### Ionisation energy among films that contain sulfur

Here the target is an ionisation energy of 6.4 eV, within 0.1 eV. There are 11 films that contain sulfur to choose from. We work through them one at a time with r2SCAN in VASP 6.6.1.

Each candidate's band gap is already known from earlier work. Here they are.

\begin{tabular}{lrrr}
\hline
candidate & crystal structure & film & band gap (eV) \\
\hline
NaCrS2(11-20) & R-3m & 7.1 Å & 0.5 \\
BaLi2GeS4(100) & I-42m & 16.7 Å & 2.5 \\
CdPbTeS(11-20) & R3m & 6.3 Å & 2.2 \\
MgPb3S4(10-10) & R-3m & 5.8 Å & 0.5 \\
KBiS2(11-20) & R-3m & 10.4 Å & 1.4 \\
Sn2Pb3S5(010) & C2/m & 5.8 Å & 1.8 \\
InAgS2(010) & Pna2\_1 & 12.3 Å & 1.5 \\
PbS(001) & rock salt & 14.9 Å & 1.1 \\
BaAg2SnS4(010) & I222 & 7.1 Å & 2.0 \\
K2S3(100) & Cmc2\_1 & 10.8 Å & 1.8 \\
Ag2S(010) & Cmcm & 10.4 Å & 1.7 \\
\hline
\end{tabular}

Among films that contain sulfur, a larger band gap mostly goes with a higher ionisation energy. We use this to choose the next candidate. We begin with CdPbTeS(11-20). It gives 5.2 eV. Too low. The next candidate should have a larger band gap. We take BaLi2GeS4(100) (2.5 eV), which gives 6.4 eV. That is the crystal we wanted. It took two runs.